This search covers 10 crystals of three elements. The goal is an effective hole mass of 0.183 mₑ, within 0.040 mₑ. Candidates are calculated one at a time with LDA in CP2K 2026.2. These calculations start from structures relaxed with PBEsol. The minimum direct gap of each candidate was calculated earlier. The next table gives these values.

```
candidate,structure,minimum direct gap (eV)
Al3In2As5,Imm2,0.8
Mg3CdO4,Pm,1.6
Cd3SeS2,P31m,0.7
Y4InN5,Immm,0.7
Sc2AlN3,Cmc2_1,0.7
Sc3InN4,R-3m,1.5
In2CdS4,spinel,1.1
Sn2OF2,P4_2/nmc,2.3
ScCu3S3,R-3,1.1
MgAl2O4,spinel,5.1
```

We know something about crystals of three elements from earlier results. Their minimum direct gap and effective hole mass mostly rise together. So a candidate with a larger minimum direct gap likely has a larger effective hole mass.

Sc3InN4 is calculated first. Its effective hole mass is 0.388 mₑ.

Too high. We move to a smaller minimum direct gap and choose In2CdS4 (1.1 eV). The result is 0.931 mₑ.

With In2CdS4, the result moved in the wrong direction. The rule of thumb failed here. Other factors besides the minimum direct gap must matter. The search goes on. We are above the target. Next is Cd3SeS2, with a smaller minimum direct gap of 0.7 eV. Its result is 0.211 mₑ.

The tolerance is met. We have found the crystal we were looking for.